For SiGeSn2O8 (Pmmm), the biaxial strain in the (001) plane is sought at which the density equals 6.09 g/cm³ to within 0.01 g/cm³. The runs use PET-OMat-S+D3(BJ) in UPET 0.3.1. Calculations can be done at -1, -0.5, 0, +0.5 and +1 % and at no other setting.

The first run, at 0 %, gives 6.05 g/cm³. It is known that stretching a crystal usually lowers its density. With the current value too low, the search continues at -1 %, which yields 6.15 g/cm³. A linear estimate from the last two runs puts the target at about -0.40 %. The nearest available setting, -0.5 %, gives 6.10 g/cm³. This agrees with 6.09 g/cm³ to within the tolerance, and the search is complete.